### Setting the biaxial strain in the (100) plane to match a wanted density for Si2SnO6 (C222)

This search looks for the biaxial strain in the (100) plane that brings the density of Si2SnO6 (C222) to 2.977 g/cm³ within 0.006 g/cm³, using LAMMPS with rigid-ion Morse. Only the following settings are available for runs: -1.5, 0, +1.5 and +3 %.

The first run, at −1.5 %, gives 3.018 g/cm³. Running 0 % next gives 2.973 g/cm³. This setting was chosen because the value was too high and stretching a crystal usually lowers its density. This meets the target within the tolerance. The search took two runs in total. Exactly 2.977 g/cm³ would correspond to about −0.13 %, going by interpolation between the runs.